Search over strain along [100] under uniaxial stress for a chosen volume per atom of FeMo2B2 (P4/mbm)

I looked for the strain along [100] under uniaxial stress that gives FeMo2B2 (P4/mbm) a volume per atom of 10.185 Å³, allowing 0.006 Å³ either way. The calculations use PBEsol in GPAW. The available runs cover -1, 0, +1 and +2 % and nothing in between.

I start at 0 % and get 10.223 Å³. With the value too high, I used what is known from physics: stretching a crystal usually gives it more volume. That pointed me to −1 %, and the run gave 10.182 Å³. This lies close enough to the target of 10.185 Å³, and I stopped after two runs.